The question considered here is at which pressure the band gap of WSe2 (R3m) reaches 0.877 eV, to within 0.008 eV. It is answered by calculations with r2SCAN+rVV10 in VASP 6.6.1. The crystal structures had previously been relaxed with PBE+D3(BJ), and these calculations were made on the relaxed structures. The available settings are restricted to 0, 1, 2 and 3 GPa, and no intermediate values can be computed.

At 0 GPa, the starting point, the result is 0.991 eV. The first run used a setting at one end of the available range, and its result was too high. Only settings on one side therefore remain, and the next run uses 2 GPa, which gives 0.873 eV. It agrees with the target of 0.877 eV within the tolerance, which concludes the search.